# Tuning the lattice parameter a of LiLaMo2O8 (I-4) through the pressure

The aim of this part of the work was to locate the pressure for which the lattice parameter a of LiLaMo2O8 (I-4) equals 5.135 Å within a tolerance of 0.007 Å. The calculations were carried out with PBEsol in VASP. Since runs are possible only at 0, 2, 4 and 8 GPa, the answer is restricted to these values.

We began at 0 GPa, where the calculation yields 5.273 Å. It is known that pressure usually shortens the lattice parameters. As the current result was too high, this pointed to 4 GPa as the next setting, and the run there gave 5.197 Å. A straight line through the last two results reaches the target at about 7.3 GPa. The nearest available setting is 8 GPa, which gives 5.137 Å. This is close enough to the target of 5.135 Å to fall within the tolerance, which ended the search.